Which of 11 crystals of space group P4/mmm has a density of states near the Fermi level of 0.236 states/eV per atom, within 0.010 states/eV per atom? We calculate the density of states near the Fermi level for one candidate at a time with r2SCAN+D3(BJ) in VASP. The geometries were taken from an earlier relaxation carried out with PBE. Below we list the mean atomic mass, which is already available for all candidates.

```
candidate    mean atomic mass (u)
Ca2CuBiO4                    52.1
BaIn4Si3                     85.1
LiCuH2                       18.1
Li2Mg3As2S                   33.6
BaMg4Si3                     39.9
Ca2CuSbO4                    41.2
BaAl4Si3                     41.2
InTlSeS                     107.6
InAg6Sn                     110.1
Li2Mg3As2Te                  45.5
Li2Mg3As2Se                  39.5
```

For crystals of space group P4/mmm, a higher mean atomic mass has mostly gone along with a higher density of states near the Fermi level in earlier results. That trend guides which candidate to try.

1. The first candidate is InAg6Sn, with a density of states near the Fermi level of 0.266 states/eV per atom.
2. Since the result is above the target, the next candidate should have a lower mean atomic mass. We pick InTlSeS (107.6 u), which gives 0.473 states/eV per atom.
3. Contrary to expectation, InTlSeS takes us further from the target. The mean atomic mass is evidently not the whole story, and the search continues. Since the result is above the target, the next candidate should have a lower mean atomic mass. We pick Li2Mg3As2Te (45.5 u), which gives 0.236 states/eV per atom.

This crystal fits the target of 0.236 states/eV per atom, which ends the search.